Using PBEsol in Quantum ESPRESSO 7.5, we look for the shear strain between [0001] and [11-20] that brings the band gap of Li2TaBiO6 (R3) to 1.53 eV, with a tolerance of 0.01 eV. The available settings are limited to 0, +1.5, +3 and +4.5 %.

At 0 %, the first calculation yields 1.59 eV. The first run already used a setting at one end of the range, and its result came out too high. That leaves only the settings on one side, so the next run uses +3 %, which gives 1.52 eV. This lies within the tolerance around the target of 1.53 eV, and the search stops after two runs.